## Finding a crystal with a given minimum direct gap among crystals with the rock-salt structure

We have 10 crystals with the rock-salt structure and want the one with a minimum direct gap of 3.907 eV, allowing 0.200 eV. The minimum direct gap is calculated with G0W0@PBE in ABINIT for one candidate at a time. Before these calculations, all structures were relaxed with PBEsol. The following table gives the known mean atomic mass for each candidate.

| candidate | mean atomic mass (u) |
|---|---|
| LiBr | 43 |
| NaBr | 51 |
| NaCl | 29 |
| CaTe | 84 |
| CdS | 72 |
| KCl | 37 |
| RbBr | 83 |
| RbCl | 60 |
| CsBr | 106 |
| KBr | 60 |

Earlier results tell us something useful here: among crystals with the rock-salt structure, the minimum direct gap is mostly smaller when the mean atomic mass is higher. The choice of candidates follows this trend. The first candidate is LiBr, and its minimum direct gap comes out as 7.268 eV. That is too high, so the next candidate should have a higher mean atomic mass: CaTe, with 84 u. It gives 3.953 eV. The result is within the tolerance, and this crystal is the one the search was after.